### Finding the pressure that gives BaTiSO2 (P4/mmm) the required density

This search finds the pressure that brings the density of BaTiSO2 (P4/mmm) to 5.31 g/cm³, with a tolerance of 0.01 g/cm³. All runs were done with PBEsol in GPAW. For this question, the choice is limited to 0, 2.5, 5 and 7.5 GPa, since those are the only settings at which runs are possible.

Run 1 is at 0 GPa and yields 5.21 g/cm³. At this point the result is too low. It is known that pressure raises the density. Following that, the next run uses 5 GPa, and the value there is 5.41 g/cm³. From a linear estimate through the last two points, the target should be reached at roughly 2.5 GPa. Running at the nearest setting, 2.5 GPa, gives 5.31 g/cm³. This falls inside the tolerance, so no further runs are needed. In total the search took three runs.